**Which of the crystals that contain nitrogen comes closest to the wanted minimum direct gap**

Which of 8 crystals that contain nitrogen has a minimum direct gap of 1.334 eV, within 0.100 eV? To find out, we calculate the minimum direct gap for one candidate after another with SCAN in VASP 6.6.1. The crystal structures used here had been relaxed beforehand with PBE. The following table lists the mean atomic mass of all candidates, which is already available.

```json
[
  {"candidate": "AlB2N3", "structure": "I-4m2", "mean atomic mass (u)": 15.10},
  {"candidate": "Sc3GaN4", "structure": "P6_3mc", "mean atomic mass (u)": 32.58},
  {"candidate": "Hf3N4", "structure": "I-43d", "mean atomic mass (u)": 84.50},
  {"candidate": "YAl3N4", "structure": "P3m1", "mean atomic mass (u)": 28.23},
  {"candidate": "Si3N4", "structure": "P31c", "mean atomic mass (u)": 20.04},
  {"candidate": "Sc7InN8", "structure": "P2/m", "mean atomic mass (u)": 33.85},
  {"candidate": "ScGaIn3N5", "structure": "R3m", "mean atomic mass (u)": 52.92},
  {"candidate": "Lu2InN3", "structure": "Immm", "mean atomic mass (u)": 84.46}
]
```

Since earlier results for crystals that contain nitrogen show that those with a higher mean atomic mass mostly have a smaller minimum direct gap, we let the mean atomic mass guide which candidate comes next.

The first candidate is YAl3N4, and its minimum direct gap comes out as 3.024 eV. The target lies below this value. The next crystal should have a higher mean atomic mass, and ScGaIn3N5, at 52.92 u, is chosen. Its result is 0.541 eV. Below target. The next choice is Sc7InN8, with a lower mean atomic mass of 33.85 u. Its result is 0.788 eV. Below target. A candidate with a lower mean atomic mass is taken: Sc3GaN4, mean atomic mass = 32.58 u, giving 1.280 eV. Since the result agrees with the target value, 1.334 eV, within the tolerance, this is the crystal we wanted.